Calculations with MACE-MPA-0, carried out in MACE 0.3.16, were used to determine the strain along [010] under uniaxial stress at which the volume per atom of Si5Ge (C2/m) equals 20.84 Å³ within 0.03 Å³. The search is restricted to the computed settings, namely -4.5, -3, -1.5 and 0 %.

The first run, at -4.5 %, gives 20.47 Å³. As stretching a crystal usually gives it more volume, and the value obtained so far was too low, the search continued with -1.5 %. The result was 20.82 Å³. As the result falls within the tolerance, the search is complete.